The problem is to find which of 14 crystals of space group R-3c has a volume per atom of 15.38 Å³, within 0.20 Å³. The volume per atom is calculated with PBE+U in VASP, for one candidate at a time. We have at our disposal the mean atomic mass of each candidate, listed in the table below.

<table>
<tr><th>candidate</th><th>mean atomic mass (u)</th></tr>
<tr><td>GdGa7Ir3</td><td>111.09</td></tr>
<tr><td>Ba4CrO6</td><td>63.39</td></tr>
<tr><td>CdFe2B2O7</td><td>29.81</td></tr>
<tr><td>Ca3VRhO6</td><td>33.64</td></tr>
<tr><td>VCd3AgO6</td><td>53.82</td></tr>
<tr><td>SrHfNi2O6</td><td>47.95</td></tr>
<tr><td>CdCo3O4</td><td>44.15</td></tr>
<tr><td>Sr3MnIrO6</td><td>55.09</td></tr>
<tr><td>Ba3YNiO6</td><td>59.60</td></tr>
<tr><td>Sr3CrIrO6</td><td>54.82</td></tr>
<tr><td>LaFeO3</td><td>48.55</td></tr>
<tr><td>Ba3MgMnO6</td><td>53.38</td></tr>
<tr><td>Ba3CrNiO6</td><td>56.24</td></tr>
<tr><td>Ca3Co2O6</td><td>30.37</td></tr>
</table>

Among crystals of space group R-3c, a higher mean atomic mass has mostly gone together with a larger volume per atom in earlier results. We use this tendency to choose among the candidates.

The first calculation, for Ba4CrO6, yields a volume per atom of 17.57 Å³. This is too high, so a crystal with a lower mean atomic mass is taken next: CdCo3O4, with a mean atomic mass of 44.15 u. It gives 11.58 Å³. Joining the last two results by a straight line, we expect the target at a mean atomic mass of roughly 56.36 u. Among the candidates left, Ba3CrNiO6 (56.24 u) is nearest, and its result is 15.22 Å³. This crystal is therefore the one sought, and the search ends here.